Finding the thickness of a film with (010) faces that gives HfWO4 (Cmmm) its target density of states near the Fermi level

This search fixes the thickness of a film with (010) faces for which HfWO4 (Cmmm) reaches a density of states near the Fermi level of 0.465 states/eV per atom, give or take 0.010 states/eV per atom. Calculations: PBE, the unnamed code. The setup allows runs at 3.5, 7, 10.5 and 14 Å and at no other settings.

Starting point 7 Å. Result: 0.656 states/eV per atom.

That is too high, and one run does not show which way to go. A second run at 10.5 Å gives 0.682 states/eV per atom.

We reverse direction and run at 3.5 Å, since the last step goes the wrong way. Result: 0.467 states/eV per atom.

This is within the tolerance, so the search stops here.